The aim here is to find the biaxial strain in the (001) plane at which the volume per atom of Si6GeC (Pm) reaches 17.635 Å³, within 0.050 Å³. The calculations use PBE in GPAW. The settings available for the runs were -4.5, -3, -1.5 and 0 %, and no others.

The search begins at 0 %, with a result of 17.996 Å³. The value so far is too high. Since stretching a crystal usually gives it more volume, the next setting should lie on the side that corrects this, so we try -3 %, which gives 17.266 Å³. The straight line through the last two points meets the target at roughly -1.5 %. At -1.5 %, the closest available setting, the result is 17.611 Å³. With this result inside the tolerance, we can stop the search.